The minimum direct gap of MoSeS (single layer) depends on the biaxial strain in its plane, and PBE runs in VASP are used to find where it reaches 1.372 eV, within 0.010 eV. Runs are available only at the following settings: 0, +0.5, +1 and +2 %.

The initial run is made at 0 % and gives 1.571 eV.

With the first run at an end of the range and its value too high, only one direction is left to explore. The workflow continues with +0.5 %: 1.520 eV.

From the last two runs, a linear estimate places the target at about +1.95 %. At +2 %, the nearest setting available, the result is 1.376 eV.

That lies within the tolerance, which ends the search.